For SnPbO2 (Cmc2_1), we search for the pressure that gives a density of 8.479 g/cm³ within 0.040 g/cm³, calculating each setting with rVV10 in the unnamed code. Keep in mind that calculations are available only at 0, 1.5, 3 and 4.5 GPa, so the answer has to be one of these settings.

A first run at 0 GPa gives 7.894 g/cm³. So far the result is too low. Recall that pressure raises the density. Following that, we try 3 GPa next and obtain 8.466 g/cm³. That is close enough to the target of 8.479 g/cm³, and the search ends after two runs.